MoTe2 (single layer): minimum direct gap against biaxial strain in its plane

At what biaxial strain in its plane does the minimum direct gap of MoTe2 (single layer) reach 0.93 eV, within 0.01 eV? To be settled by PBE calculations in CP2K. Only 0, +1.2, +2.4 and +3.6 % can be run, and nothing else is available.

At +3.6 % the result is 0.79 eV.

A value below the target at the end of the range leaves only one direction open. The run with +2.4 % comes next and gives 0.86 eV.

Drawing a straight line through the last two points puts the target near +1.2 %. The closest setting on offer is +1.2 %. Result: 0.93 eV.

That meets the target of 0.93 eV within tolerance. No further runs needed.